### Share of Sn replaced by Al needed to reach a target lattice parameter a in SiSn (R-3m)

We look for the share of Sn replaced by Al at which the lattice parameter a of SiSn (R-3m) equals 4.1786 Å, allowing a tolerance of 0.0070 Å. The answer comes from calculations with PBEsol in VASP 6.6.1. The runs were limited to 0, 7.14, 12.5 and 25 %, and any answer has to be chosen from among these settings.

Run one is made at 25 %. It gives 4.0388 Å. Run one used an extreme setting and fell short of the target. With only one direction left to try, 12.5 % came next and gave 4.0970 Å. The direction was right but the step too short. A run further on, at 7.14 %, gives 4.1324 Å. Drawing a straight line through the last two points gives about 0.1 % for the target. The nearest setting we can use is 0 %. It gives 4.1759 Å. This is close enough to 4.1786 Å to stop, after four runs in total.